### Matching a target density of states near the Fermi level in InSbAsP (R3m) through the pressure

Here the goal is a density of states near the Fermi level of 0.275 states/eV per atom for InSbAsP (R3m), within 0.004 states/eV per atom, and the setting to vary is pressure. All runs use rev-vdW-DF2 in VASP. Settings other than 0, 1, 2 and 4 GPa could not be run, so only those values are covered.

At 0 GPa, the first calculation comes out at 0.189 states/eV per atom. With the first run at the end of the range already too low, the search could only move one way. Running 1 GPa gave 0.209 states/eV per atom. The last two results, joined by a straight line, hit the target at roughly 4.3 GPa. So next is 4 GPa, giving 0.274 states/eV per atom. That matches 0.275 states/eV per atom within tolerance, so the search is done.